# Which biaxial strain in the (0001) plane brings the band gap of HfSe2 (CdI2 type) to its target value

We have been determining, by calculation with PBE in FLEUR, which biaxial strain in the (0001) plane gives HfSe2 (CdI2 type) a band gap of 0.337 eV to within 0.020 eV. All calculations start from structures that had previously been relaxed with PBE+D3(BJ). The calculations could only be carried out at -3, 0, +1.5 and +3 %, so the answer has to be read from these settings.

Our starting point was 0 %, where the calculation gave 0.232 eV. As the value fell short of the target and one point could not show the way, we added a run at +1.5 %, which returned 0.293 eV. A linear estimate from the latest two points places the target at roughly +2.6 %, and the run at the nearest setting, +3 %, returned 0.349 eV. The result matches the target of 0.337 eV within the tolerance, and with three runs made the search was finished.